The goal here is to find, among 9 crystals of space group P1 that contain phosphorus, a crystal with a volume per atom of 30.08 Å³, within 0.30 Å³. Each candidate is calculated separately with GFN1-xTB in tblite. Before the search begins, the mean atomic mass is known for every candidate. The table lists these values.

| candidate | mean atomic mass (u) |
|---|---|
| ScAl6Ga3In2P12 | 42.4 |
| Al3Ga2InAs4P2 | 58.1 |
| AlGa4InAs3P3 | 61.5 |
| AlGa5As4P2 | 61.4 |
| Al3Ga2InAs3P3 | 54.4 |
| AlGaInP3 | 50.7 |
| B4AsPN2 | 22.1 |
| In5SbAs3P | 95.2 |
| In4BiAsP2 | 100.6 |

Among crystals of space group P1 that contain phosphorus, earlier results suggest that the volume per atom is mostly larger when the mean atomic mass is higher. The search makes use of this trend.

For Al3Ga2InAs4P2, the first candidate, the calculated volume per atom is 22.67 Å³.

The value falls short of the target, so we go to a higher mean atomic mass. For In5SbAs3P (mean atomic mass 95.2 u), the result is 28.86 Å³.

Since the result is below the target, we look for a higher mean atomic mass. In4BiAsP2, at 100.6 u, gives 30.28 Å³.

Since this is close enough to 30.08 Å³, we have found the crystal and stop here after three runs.